Crystals of space group R-3m screened for formation energy

Among 13 crystals of space group R-3m, the target is a formation energy of -1.5438 eV/atom to within 0.0600 eV/atom. Calculations use PBE in VASP 6.6.1 and treat one candidate at a time.

The mean atomic mass of each candidate is already known and listed below.

```
candidate   mean atomic mass (u)
MgGa2Sb2                   81.45
RbBiO2                     81.61
Al4NiRhMo2                 57.68
TaNiSi4                    58.66
ScMnIn2Ni4                 70.54
Ti5CN4                     30.74
Sc2AlAg5                   82.03
HgPSe2                     97.38
Hf5CN4                     96.05
InAu3O2                   122.95
Ca3Al7Ni2                  35.54
CuAu4                     170.29
Sc4GaN5                    31.96
```

The search draws on a trend seen earlier for crystals of space group R-3m: a higher mean atomic mass mostly comes with a higher formation energy.

The search begins with Al4NiRhMo2, which gives -0.3013 eV/atom. Since the value is above the target, the next candidate has a lower mean atomic mass: Ti5CN4 at 30.74 u, giving -1.5804 eV/atom. This crystal meets the target of -1.5438 eV/atom, and the search stops here.